Among 11 crystals of four elements, which one reaches an effective hole mass of 1.303 mₑ within 0.070 mₑ? LDA calculations in ABINIT 10.8.3 test one candidate at a time. Before these calculations, the structures had been relaxed with PBE.

From earlier calculations, the candidates have the following values of band gap:

| candidate | structure | band gap (eV) |
|---|---|---|
| LiYSO | P3m1 | 1.99 |
| AlInAsP | Pmm2 | 0.69 |
| BaSr2Ti3O9 | P3m1 | 2.17 |
| CsRbMg2Cl6 | P-6m2 | 4.55 |
| AlGa2AsP2 | P3m1 | 1.07 |
| NaLiV2O4 | P-3m1 | 0.82 |
| NaLiNb2O4 | P-3m1 | 1.46 |
| ZrHfPb2O6 | P4mm | 2.16 |
| RbMg2AgF6 | P4/mmm | 2.85 |
| LiYSeO | P3m1 | 1.29 |
| CsPbBr2Cl | P4/mmm | 1.65 |

The search is guided by a trend seen in earlier results for crystals of four elements: where the band gap is larger, the effective hole mass is mostly larger as well.

First comes LiYSO. Its effective hole mass is 0.812 mₑ. The result is too low. A crystal with a larger band gap follows, RbMg2AgF6 at 2.85 eV, and gives 3.001 mₑ. A linear estimate from the last two results points to a band gap of about 2.18 eV. The closest remaining candidate is BaSr2Ti3O9, at 2.17 eV, which gives 1.337 mₑ. Its result meets the target of 1.303 mₑ within the tolerance, and the search among the crystals ends.